The task is to find, among 15 crystals that contain aluminium, a crystal whose band gap is 1.318 eV within 0.100 eV. We use r2SCAN in GPAW 26.7.0 and calculate one candidate after the other.

Earlier calculations give the mean nearest-neighbour distance of each candidate, listed in the table below.

\begin{tabular}{lrr}
\hline
candidate & structure & mean nearest-neighbour distance (Å) \\
\hline
Mn2Al & I4/mmm & 2.402 \\
Al3Sb2N & Imm2 & 2.173 \\
Ga3AlAs4 & I-42m & 2.458 \\
TaAlO4 & I4\_1md & 1.908 \\
LaScAl4 & F-43m & 2.943 \\
AlInTlAs3 & Cm & 2.528 \\
Al4CuRh & C2/m & 2.618 \\
Al5Mo & P6\_322 & 2.739 \\
AlGaAg2Te4 & I-4 & 2.673 \\
AlGeP & P3m1 & 2.382 \\
Al5Ga3As7P & Cm & 2.437 \\
Hf2Al2O7 & C2/m & 1.813 \\
GaAlN2 & Pmn2\_1 & 1.904 \\
Al5InN6 & P4/mmm & 1.992 \\
LiAlSe2 & R3m & 2.362 \\
\hline
\end{tabular}

Among crystals that contain aluminium, earlier results show the band gap mostly falling as the mean nearest-neighbour distance rises: a larger mean nearest-neighbour distance usually means a smaller band gap. This guides the search.

Our first run is for Al5InN6, which gives 2.892 eV. We need a lower result, which points to a larger mean nearest-neighbour distance. AlGeP, with 2.382 Å, gives 1.016 eV. Drawing a straight line through the last two points, we expect the target at a mean nearest-neighbour distance of about 2.319 Å. We pick LiAlSe2, whose mean nearest-neighbour distance of 2.362 Å is nearest, and get 1.292 eV. That meets the target of 1.318 eV within the tolerance, so this is the crystal we wanted.